Biaxial strain in the (0001) plane and the mean nearest-neighbour distance of RbFeCl3 (P6_3/mmc)

At which biaxial strain in the (0001) plane does the mean nearest-neighbour distance of RbFeCl3 (P6_3/mmc) reach 2.711 Å, within 0.002 Å? r2SCAN calculations in the unnamed code are used to find out. Runs are available only at -2, -1, 0, +1 and +2 %.

Run 1 at 0 %: 2.692 Å. The result so far is too low. Since stretching a crystal usually moves its atoms apart, the next run uses +2 %, which gives 2.710 Å. The search is complete after two runs, since this value is within the tolerance.